**Finding the share of Si replaced by Ti that gives SiO2 (P3_121) a chosen density**

We want the share of Si replaced by Ti that brings the density of SiO2 (P3_121) to 2.28 g/cm³, to within 0.01 g/cm³. Calculations with PET-OMAD-S in UPET are used to find it. In this workflow the setting can take the values 0, 33.3, 66.7 and 100 % and nothing in between.

At 100 %, the first calculation gives 2.26 g/cm³. With the first result too low and the first setting already at the edge of the range, there is only one direction left to search. Running 66.7 % next gives 2.31 g/cm³. The search ends without a setting inside the tolerance. The target of 2.28 g/cm³ falls between the results of 66.7 % and 100 %, two neighbouring settings, but neither lands close enough. The better of them is 100 %, at 2.26 g/cm³. Linear interpolation between the two results gives about 87 % for the target.